**Comparing crystals of three elements against a target maximum zone-centre phonon frequency without LO shift**

Calculations with PET-OMat-S+D3(BJ), run in UPET, are made one candidate at a time to find which of 13 crystals of three elements reaches a maximum zone-centre phonon frequency without LO shift of 183.8 cm⁻¹, within 30.0 cm⁻¹.

The volume per atom of each candidate is known from earlier calculations and is listed below.

```
candidate             volume per atom (Å³)
ZnCdCl4 (P2/m)                       23.33
BaBeS2 (P3m1)                        24.88
Hf2GeN4 (Pm)                         14.82
VSn4S10 (C2/m)                       21.54
LiGaC (half-Heusler)                  9.92
Al2SeS (R3m)                         22.86
Cd4TeS3 (P-4m2)                      27.37
In2SbI (P6_3mc)                      40.04
Ga2TeS (R3m)                         25.72
AlGa5N6 (P-6m2)                      15.84
Cd2AsBr (R3m)                        30.89
GeSiC2 (P6_3mc)                      11.08
CoAgO2 (R-3m)                        10.88
```

The choice here is guided by earlier results for crystals of three elements: a larger volume per atom mostly comes with a lower maximum zone-centre phonon frequency without LO shift.

The search begins with Al2SeS. Its maximum zone-centre phonon frequency without LO shift is 475.5 cm⁻¹.

Since the value is too high, we turn to Cd2AsBr, with a larger volume per atom of 30.89 Å³. The result is 211.6 cm⁻¹.

This crystal meets the target within the tolerance, which ends the search after two runs.